The question is at which biaxial strain in the (10-10) plane the minimum optical phonon frequency of Ta2NbN3 (R32) reaches 221.12 cm⁻¹, within 0.10 cm⁻¹. Calculations with r2SCAN in the unnamed plane-wave code answer it. The set of accessible settings is limited to -1.6, -0.8, 0, +0.8 and +1.6 %.

The first run is made at 0 %. It gives 219.93 cm⁻¹.

The value is too low. A single run cannot show the direction. So a second run is made at -0.8 %, giving 220.82 cm⁻¹.

The last step went the right way but not far enough. The next run is at -1.6 %, further on. It gives 221.14 cm⁻¹.

This value is within the tolerance around the target of 221.12 cm⁻¹. The search is complete after three runs.

Below, the runs are listed in the order in which they were carried out.

```json
[
  {"strain (%)": 0, "min. optical phonon at Γ (cm⁻¹)": 219.93},
  {"strain (%)": -0.8, "min. optical phonon at Γ (cm⁻¹)": 220.82},
  {"strain (%)": -1.6, "min. optical phonon at Γ (cm⁻¹)": 221.14}
]
```